For Zn5SeS4 (I-4m2), the question was which biaxial strain in the (001) plane would bring the strain normal to the plane to 1.94 %, within 0.30 %. Runs with r2SCAN in VASP were made to settle it. Calculations were limited to the settings -2.4, -1.2, +1.2 and +2.4 %.

The search started with a run at -1.2 %, which gave 1.44 %. The result so far was too low. Since a crystal that is stretched in a plane usually gets thinner across it, the next run used -2.4 %, which gave 2.83 %. Between -2.4 % and -1.2 % there were no further settings to try. The target, 1.94 %, lay between their results, and both missed it by more than the tolerance. The closest result was 1.44 %, from -1.2 %. A linear interpolation reached the target at about -1.6 %.